## Finding a crystal with a chosen density among crystals of three elements

The task is to find, among 11 crystals of three elements, a crystal with a density of 7.93 g/cm³ to within 0.30 g/cm³. Each candidate is calculated in turn with PBEsol in GPAW.

The following table collects the mean atomic mass, which is known in advance for all candidates.

\begin{tabular}{lr}
\hline
candidate & mean atomic mass (u) \\
\hline
Fe2Se3O9 (P6\_3/m) & 35.19 \\
Ni8Si3Ge (Imm2) & 52.20 \\
Ca3MnO4 (C2/m) & 29.90 \\
PdPtSi (I-4m2) & 109.86 \\
TlAsCl4 (Cmmm) & 70.18 \\
CoNiSi2 (Pmm2) & 43.45 \\
NiPtGe2 (Pmn2\_1) & 99.76 \\
AgSn2As2 (R-3m) & 99.03 \\
CuAu3Sn4 (P-3m1) & 141.16 \\
Ga5CuS8 (P-42m) & 47.76 \\
K3Cu3P2 (R-3m) & 46.23 \\
\hline
\end{tabular}

For crystals of three elements, earlier results indicate that the density is mostly higher where the mean atomic mass is higher, and the search made use of this.

We begin with CuAu3Sn4, which gives 10.94 g/cm³. The result is above the target, so PdPtSi, with a lower mean atomic mass of 109.86 u, is calculated next and gives 11.97 g/cm³. The result for PdPtSi moved away from the target, against the rule of thumb, so the mean atomic mass is not all that counts. The search continues. To bring the result down, we choose a crystal with a lower mean atomic mass, Ni8Si3Ge at 52.20 u, which gives 7.98 g/cm³. Since this result lies within the tolerance, the crystal is the one sought, and no further candidates were needed.